# Finding the biaxial strain in the (001) plane at which RbMnF3 (cubic perovskite) reaches a target band gap

For RbMnF3 (cubic perovskite), we searched for the biaxial strain in the (001) plane yielding a band gap of 2.649 eV within 0.006 eV, with each run calculated at the PBE level in GPAW. Runs can be carried out only at 0, +0.8, +1.6 and +2.4 %, with no intermediate settings.

Starting at +2.4 %, we obtain 2.614 eV. With the first run placed at one end of the range of settings and its result too low, all remaining candidates lie on a single side. Among them, +0.8 % comes next, and it gives 2.667 eV. From a straight line through the last two points, the target should lie at roughly +1.34 %. The run at +1.6 %, the nearest setting available, yields 2.638 eV. The target of 2.649 eV lies between the results for the neighbouring settings +0.8 % and +1.6 %, but neither result is within the tolerance. The closer of the two is +1.6 %, with 2.638 eV, and a straight line between the two results reaches the target at about +1.30 %.